# Strain along [010] under uniaxial stress and the mean nearest-neighbour distance of Al4Ga4As5P3 (Pm)

Problem: determine the strain along [010] under uniaxial stress that gives Al4Ga4As5P3 (Pm) a mean nearest-neighbour distance of 2.4194 Å ± 0.0005 Å. Method: PET-OMat-S, as run in UPET 0.3.1. Only the settings -1.6, -0.8, 0, +0.8 and +1.6 % can be computed.

At 0 %, the starting point, the result is 2.4226 Å. The value so far is too high. Since stretching a crystal usually moves its atoms apart, the next setting is −1.6 %, which gives 2.4162 Å. A straight line through the last two runs reaches the target at about −0.80 %. The nearest available setting is −0.8 %, which gives 2.4196 Å. Since this value is within the tolerance, no further run is needed. In total, the search took three runs.